Matching of a target effective hole mass within a set of crystals of four elements

Which of 10 crystals of four elements has an effective hole mass of 0.16 mₑ, to within 0.02 mₑ, is determined by calculating one candidate after another with PBEsol in VASP.

Values of minimum direct gap from earlier calculations are given below for all candidates.

<table>
<tr><th>candidate</th><th>structure</th><th>minimum direct gap (eV)</th></tr>
<tr><td>K2GaInSe4</td><td>I-42m</td><td>2.0</td></tr>
<tr><td>BaTi3Pb2O9</td><td>Cmmm</td><td>1.8</td></tr>
<tr><td>Al2GaIn2N5</td><td>C2</td><td>1.4</td></tr>
<tr><td>Ga6SbAsP4</td><td>Pm</td><td>0.4</td></tr>
<tr><td>Cs2Ge2Br3Cl3</td><td>P-4m2</td><td>0.4</td></tr>
<tr><td>CsNb2BiO7</td><td>P4/mmm</td><td>2.0</td></tr>
<tr><td>SrZn2AsP</td><td>P3m1</td><td>0.5</td></tr>
<tr><td>Al5InAs5P</td><td>Cm</td><td>1.4</td></tr>
<tr><td>ZnCdSi2S6</td><td>R3</td><td>1.5</td></tr>
<tr><td>GaInHgS4</td><td>Aem2</td><td>0.8</td></tr>
</table>

Among crystals of four elements, earlier results indicate that the effective hole mass is mostly larger where the minimum direct gap is larger. This trend was used in selecting candidates.

1. Starting with Cs2Ge2Br3Cl3, a value of 0.05 mₑ is obtained.
2. A crystal with a larger minimum direct gap is required because the result lies below the target. SrZn2AsP, with a minimum direct gap of 0.5 eV, is calculated next and gives 0.17 mₑ.

As this value lies within the tolerance of the target, the search among the crystals was concluded with this candidate.